We want to know the biaxial strain in the (0001) plane for which the effective electron mass of YScB2O6 (R-3) comes to 1.688 mₑ within 0.006 mₑ. Calculations with PBE, carried out in GPAW, will tell us. For this task, the runs have been set up at 0, +1, +2 and +3 % and at no other settings.

The first calculation, at 0 %, yields 1.803 mₑ. Since the first run already sat at an end of the range and came out too high, the search can only move the other way. +1 % gives 1.760 mₑ. A linear estimate from the last two runs puts the target at roughly +2.7 %. The nearest setting available is +3 %, which gives 1.689 mₑ. This lies within the tolerance of the target, so the search ends here.